Which of the crystals that contain aluminium has the wanted volume per atom

Here, 12 crystals that contain aluminium are candidates, and the task is to find one whose volume per atom is 9.37 Å³, within 0.60 Å³. Volume per atom is calculated for each in turn with PBE in CP2K.

The mean atomic mass of each candidate is already known and is listed below.

| candidate | structure | mean atomic mass (u) |
|---|---|---|
| AlGaInAs3 | Cm | 72.7 |
| Al4Ag3 | Amm2 | 61.6 |
| AlHO2 | Pmn2_1 | 15.0 |
| Al2SbP | Cm | 51.7 |
| Al2GaP3 | P3m1 | 36.1 |
| AlIn2N3 | Imm2 | 49.8 |
| GaAlAs2 | Pmc2_1 | 61.6 |
| Al2InBN4 | P-42m | 29.5 |
| Ba2TaAlO6 | P4/mmm | 57.9 |
| ScAl2GaN4 | R-3m | 28.1 |
| Al3NO3 | R-3m | 20.4 |
| AlCuGeAs2 | Pmmm | 62.6 |

For crystals that contain aluminium, earlier results indicate that the volume per atom is mostly larger where the mean atomic mass is higher, which informs the choice of candidate.

The search begins with GaAlAs2, which gives 23.84 Å³. Al3NO3 follows, as its mean atomic mass of 20.4 u is lower and the last result was too high. The result is 9.32 Å³. This matches the target of 9.37 Å³ within the tolerance, and after two runs the crystal sought has been found.